We search 12 crystals of space group Cm for a density of 4.50 g/cm³, within 0.20 g/cm³. One candidate is calculated at a time, with MACE-MPA-0 in MACE 0.3.16.

Each candidate's mean atomic mass is already known. It is listed below.

| candidate | mean atomic mass (u) |
|---|---|
| SiGePb | 102.64 |
| Sc3AlGaInN6 | 35.87 |
| TaNb2VC2 | 73.62 |
| Mg2GeSnO6 | 33.59 |
| Al5NiCu4 | 44.78 |
| Zn3CdHg2Se3S3 | 86.90 |
| B4C | 11.05 |
| MgZn6SnO8 | 41.46 |
| ZnBe5O6 | 17.20 |
| AlGaInSbN2 | 60.22 |
| NbGa2SbO8 | 40.18 |
| MgSnBi2O6 | 65.70 |

Earlier results for crystals of space group Cm show that those with a higher mean atomic mass mostly have a higher density. This guides the choice.

1. Candidate 1 is Al5NiCu4, with a result of 5.40 g/cm³.
2. The result is above the target. Next is Mg2GeSnO6, whose mean atomic mass is lower, at 33.59 u. It gives 4.57 g/cm³.

This crystal meets the target of 4.50 g/cm³. The search ends here.